We sought the share of Te replaced by Se at which the lattice parameter a of AlTe (single layer) reaches 3.7679 Å within 0.0200 Å, using PBEsol calculations in VASP 6.6.1. Calculations are available only at the following settings: 0, 16.7, 50, 83.3 and 100 %.

At 0 %, the calculation gives 4.0747 Å. The first run used the extreme setting and returned a value that was too high. This left settings on a single side of it, of which 50 % was tried next. The result was 3.9241 Å. The last step went in the right direction but not far enough, so the next run was made further on, at 83.3 %. It gives 3.8196 Å. A straight line through the last two runs reaches the target at about 100 %. The nearest available setting, 100 %, gives 3.7574 Å. With the target of 3.7679 Å reproduced within the tolerance, the search is complete.

The calculations described above are listed in the following table in the order in which they were performed.

\begin{tabular}{lr}
\hline
share replaced (\%) & a (Å) \\
\hline
0 & 4.0747 \\
50 & 3.9241 \\
83.3 & 3.8196 \\
100 & 3.7574 \\
\hline
\end{tabular}